For 13 crystals of four elements, a density of 7.871 g/cm³ is sought, within 0.100 g/cm³. One candidate at a time is calculated, using LDA in CP2K.

The mean atomic mass is already known for each candidate. It is listed below.

| candidate | structure | mean atomic mass (u) |
|---|---|---|
| In2Sb2Te5Se | Cm | 119.0 |
| Zn2Hg2SeS3 | P3m1 | 88.4 |
| MgCuPI | R3m | 61.4 |
| CdHg6Te4Se3 | R3m | 147.4 |
| YSc3InN5 | R3m | 40.9 |
| Cd3SnTeSe3 | P4mm | 102.6 |
| MgZnSeS | Cc | 50.2 |
| La2Sc2InN5 | C2/m | 55.3 |
| Sc3AlInN5 | R3m | 34.7 |
| GaIn2SbAs2 | Imm2 | 95.2 |
| Al2In2As3P | Amm2 | 67.4 |
| AlGa4In3P8 | Pm | 56.1 |
| LaIn4Bi3O12 | Pm | 70.9 |

It has been found for crystals of four elements that, where the mean atomic mass is higher, the density is mostly higher as well. This guides the search. The search begins with In2Sb2Te5Se. It gives 6.707 g/cm³. This is too low. So a crystal with a higher mean atomic mass is taken next: CdHg6Te4Se3, with 147.4 u. It gives 7.814 g/cm³. This crystal is accordingly the one looked for, and no further crystals are examined.